This search seeks the biaxial strain in the (0001) plane for which CaSi2 (R-3m) has an in-plane stress of 1.736 GPa, with a tolerance of 0.400 GPa. Each run is a PBE calculation performed in SIESTA. Within this study, a crystal can be evaluated at -2.4, -1.2, +1.2 and +2.4 % only.

A first calculation is made at +2.4 % and returns 3.352 GPa. So far the value is too high. It is known that more stretching needs more tensile stress. The search therefore moves to +1.2 %, and the result is 1.775 GPa. This value satisfies the tolerance, and the search therefore ends.